Looking among crystals that contain arsenic for one with a given volume per atom

The aim is to find, among 8 crystals that contain arsenic, a crystal whose volume per atom is 15.5 Å³ to within 0.4 Å³. Each candidate is calculated in turn with PBEsol using VASP.

For all candidates the mean atomic mass is known in advance, as shown in the following table.

```
candidate	structure	mean atomic mass (u)
Al4GaSb2As3	I-4m2	65
Ga5InSbAs5	P3m1	80
LiAs	P4/mmm	41
Ga3As2N	P3m1	62
Al4GaSb2As3	R3m	65
Na2Mg2SbAs	Pmma	49
Ga5BSb5As	Pmm2	87
Fe3NiAsP	Pmn2_1	55
```

Since earlier results for crystals that contain arsenic show that a higher mean atomic mass mostly comes with a larger volume per atom, that relation is used to decide which candidate to try. First up is Al4GaSb2As3 (R3m), with a result of 25.4 Å³. As the result lies above the target, the search continues with LiAs, where the mean atomic mass is lower at 41 u, and obtains 15.7 Å³. Since this meets the target value 15.5 Å³, the search is finished.